# How the minimum direct gap of ScNbPb2O6 (Amm2) depends on biaxial strain in the (100) plane

We want the biaxial strain in the (100) plane at which ScNbPb2O6 (Amm2) has a minimum direct gap of 2.756 eV, give or take 0.005 eV. I used PBEsol in SIESTA 5.4.2 to find it. Before these calculations, the structures were relaxed with PBE. The settings available to me are -4.5, -3, -1.5 and 0 %, and nothing in between.

Starting at 0 %, I got 2.770 eV.

My first run sat at the very end of the available settings. Its value came out too high. So the search can only move in one direction. I ran -3 % next. The result is 2.690 eV.

The results at -3 % and 0 % bracket the target. The next run was at -1.5 %, in between, and gives 2.758 eV.

This hits the target: -1.5 % gives 2.758 eV.

For exactly 2.756 eV, interpolation between the runs gives about -1.54 %.

The table below lists every run in the order it was done.

```
strain (%)  minimum direct gap (eV)
0                             2.770
-3                            2.690
-1.5                          2.758
```